Status of the search among films with (11-20) faces for a wanted surface energy

The question is which of 13 films with (11-20) faces has a surface energy of 1.04 J/m², within 0.10 J/m². I answer it by calculating the candidates one after another with PET-OMat-S in UPET.

I start from earlier calculations, which give the mean nearest-neighbour distance for every candidate:

```
candidate          crystal structure    film  mean nearest-neighbour distance (Å)
GaInSb2(11-20)                   R3m   4.5 Å                                2.699
Si6GeC(11-20)                    R3m   3.7 Å                                2.121
AlGa4P5(11-20)                   R3m   5.8 Å                                2.357
Si7C(11-20)                      R3m   5.5 Å                                2.175
TiWCN(11-20)                    P3m1   8.7 Å                                2.087
ZrNb3C2N2(11-20)                P3m1   6.1 Å                                2.093
GaAlAs2(11-20)                   R3m   8.0 Å                                2.463
GaIr2Pb(11-20)                 P-6m2   3.9 Å                                2.542
Mn2NiAuSb2(11-20)                R3m   8.6 Å                                2.533
Si3Ge4C(11-20)                   R3m   5.6 Å                                2.228
CdS(11-20)                  wurtzite   4.2 Å                                2.486
Nb2C(11-20)                CdI2 type  12.5 Å                                2.158
SrCuSb(11-20)               P6_3/mmc   4.5 Å                                2.690
```

For films with (11-20) faces, the surface energy is mostly lower where the mean nearest-neighbour distance is larger, according to earlier results. This guided my choice.

1. First I calculated Nb2C(11-20), and the surface energy is 2.88 J/m².
2. Since the result is too high, I moved to GaIr2Pb(11-20), whose mean nearest-neighbour distance is larger at 2.542 Å. The result is 0.83 J/m².
3. A straight line through the last two results puts the target at a mean nearest-neighbour distance of about 2.503 Å. Of the remaining candidates, CdS(11-20) comes nearest (2.486 Å), and it gives 0.27 J/m².
4. For CdS(11-20) the value moved the wrong way, contrary to what the rule of thumb suggests. So the mean nearest-neighbour distance does not decide everything, and I carry on. Since the result is too low, I moved to Si3Ge4C(11-20), whose mean nearest-neighbour distance is smaller at 2.228 Å. The result is 0.59 J/m².
5. The value is below the target. I therefore chose Si7C(11-20), with its smaller mean nearest-neighbour distance of 2.175 Å, and got 1.03 J/m².

This is the crystal I was looking for, so the search ends after five runs.